### A band gap to order: choosing from crystals that contain nitrogen

My aim was a crystal with a band gap of 1.389 eV, within 0.100 eV, chosen from 13 crystals that contain nitrogen. I calculated each candidate's band gap in turn with AM05 in SIESTA 5.4.2. I used crystal structures that had already been relaxed with PBEsol.

For every candidate, the mean atomic mass is already known:

```json
[
  {"candidate": "Nb3Ru3CN5 (P4mm)", "mean atomic mass (u)": 55},
  {"candidate": "Y4Sc3AlN8 (P2/m)", "mean atomic mass (u)": 39},
  {"candidate": "ScAl3N4 (P-43m)", "mean atomic mass (u)": 23},
  {"candidate": "ZrTiMoN3 (Imm2)", "mean atomic mass (u)": 46},
  {"candidate": "AlGa3In2N6 (P3m1)", "mean atomic mass (u)": 46},
  {"candidate": "TiGe3N4O2 (P1)", "mean atomic mass (u)": 35},
  {"candidate": "Mn3NiN (P-4m2)", "mean atomic mass (u)": 48},
  {"candidate": "MgHfN2 (I4_1/amd)", "mean atomic mass (u)": 58},
  {"candidate": "Al2Ga3InAsN5 (P3)", "mean atomic mass (u)": 44},
  {"candidate": "AlGa2In3N6 (P31m)", "mean atomic mass (u)": 50},
  {"candidate": "TaW2N3 (P-6m2)", "mean atomic mass (u)": 98},
  {"candidate": "ScGaIn2N4 (R-3m)", "mean atomic mass (u)": 50},
  {"candidate": "Hf4BNO2 (P2/m)", "mean atomic mass (u)": 96}
]
```

Among crystals that contain nitrogen, earlier results suggest that a higher mean atomic mass mostly goes with a smaller band gap. That gave me a way to choose. The search opens with AlGa3In2N6, whose band gap turns out to be 0.798 eV. Since the value is too low, I chose TiGe3N4O2, with a mean atomic mass of 35 u, which is lower. The result is 2.785 eV. The linear estimate from the last two results is a mean atomic mass of about 43 u. Al2Ga3InAsN5, with 44 u, is nearest among those left and gives 1.426 eV. With this, the search is over: this crystal is the one I was after.